Among 12 crystals that contain phosphorus, a crystal with a maximum zone-centre phonon frequency without LO shift of 1498.9 cm⁻¹ is sought, with a tolerance of 5.0 cm⁻¹. Each candidate is calculated in turn, using GFN1-xTB in tblite.

The mean atomic mass of each candidate is already known and listed below.

```json
[
  {"candidate": "In4As3P", "structure": "Pm", "mean atomic mass (u)": 89},
  {"candidate": "In7As6P", "structure": "R3m", "mean atomic mass (u)": 92},
  {"candidate": "GaInP2", "structure": "R3m", "mean atomic mass (u)": 62},
  {"candidate": "Al4SbAs2P", "structure": "P3m1", "mean atomic mass (u)": 51},
  {"candidate": "In6AsP5", "structure": "C222", "mean atomic mass (u)": 77},
  {"candidate": "B4PN3", "structure": "Imm2", "mean atomic mass (u)": 15},
  {"candidate": "GaIn5P6", "structure": "P3m1", "mean atomic mass (u)": 69},
  {"candidate": "Al7As2P3N2", "structure": "Imm2", "mean atomic mass (u)": 33},
  {"candidate": "Al2InAsP4", "structure": "P3m1", "mean atomic mass (u)": 46},
  {"candidate": "Al6As5P", "structure": "P3m1", "mean atomic mass (u)": 47},
  {"candidate": "AlGaInP3", "structure": "Cm", "mean atomic mass (u)": 51},
  {"candidate": "Al2GaIn4P7", "structure": "R3m", "mean atomic mass (u)": 57}
]
```

Earlier results for crystals that contain phosphorus point to a relation between mean atomic mass and maximum zone-centre phonon frequency without LO shift. A higher mean atomic mass mostly comes with a lower maximum zone-centre phonon frequency without LO shift. The search is guided by this relation.

1. In6AsP5 is calculated first. The result is 343.2 cm⁻¹.
2. A result that is too low calls for a lower mean atomic mass. The candidate B4PN3 has 15 u. It yields 1496.5 cm⁻¹.

This crystal is therefore the one that was sought.